Minimum direct gap of Zn6Te2Se3S (P3m1) against pressure, aiming for a target value

We want the pressure that brings the minimum direct gap of Zn6Te2Se3S (P3m1) to 0.44 eV, give or take 0.01 eV. Calculations with optB88-vdW, run in SIESTA 5.4.2, are used to find it. The set-up allows 0, 1.5, 3 and 4.5 GPa only, so any answer has to come from one of these.

A first calculation at 0 GPa comes out at 0.38 eV. As the opening run used the end-most setting and the result was too low, the search can only go one way from here. 3 GPa gave 0.48 eV.

On a straight line through the last two results, the target would lie at about 1.8 GPa. The nearest setting to hand is 1.5 GPa. It gives 0.44 eV. That is within the tolerance of the target, so the search stops here after three runs.